For Sb2Se3 (Pnma), the biaxial strain in the (100) plane was sought at which the density equals 5.935 g/cm³ to within 0.005 g/cm³, using VASP with rev-vdW-DF2. Calculations are available only at -2.25, -1.5, -0.75 and 0 %.

At 0 %, the first calculation yielded 5.832 g/cm³. It is known that stretching a crystal usually lowers its density. Because the current value is too low, -1.5 % was chosen next, and it yielded 5.909 g/cm³. A straight line through the last two runs reaches the target at about -2.01 %. The nearest available setting, -2.25 %, gave 5.937 g/cm³. The required value of 5.935 g/cm³ is reproduced within the tolerance. No further settings were tried.